Search over thickness of a film with (10-10) faces for a target electron affinity in InP (wurtzite)

The question was at which thickness of a film with (10-10) faces the electron affinity of InP (wurtzite) reaches 3.58 eV, within 0.03 eV. We answered it with PBEsol calculations in Quantum ESPRESSO 7.5. Only the settings 3.6, 7.2, 10.8 and 14.4 Å were available for the runs.

The search began at 14.4 Å. The result was 4.24 eV. After the first run at the end of the range gave too high a value, the only settings left were on one side of it. We ran 10.8 Å next. The result was 4.14 eV.

The direction was right, but the step fell short. We went further, to 7.2 Å, and got 4.03 eV. The step had been in the right direction but too small. A run further on, at 3.6 Å, gave 3.57 eV. That result met the target of 3.58 eV, and no further runs were made.

The following table lists the runs in the order in which they were done.

```
thickness (Å),electron affinity (eV)
14.4,4.24
10.8,4.14
7.2,4.03
3.6,3.57
```